NbVO5 (Cm): adjusting biaxial strain in the (001) plane to reach a set minimum direct gap

The minimum direct gap of NbVO5 (Cm) should come to 2.19 eV, within 0.02 eV. The biaxial strain in the (001) plane that achieves this is sought with LAK in VASP. Before these calculations, all structures had been relaxed with PBEsol. Runs are possible only at -1.5, 0, +1.5 and +3 %.

Starting at -1.5 % yields 2.51 eV. Already at an end of the range, the first run gave a value that is too high. That leaves settings on one side only. Next is +1.5 %, which gives 2.22 eV. The last step went the right way but not far enough. Next comes +3 %, further on. It gives 2.18 eV. This lies within the tolerance. Done in three runs.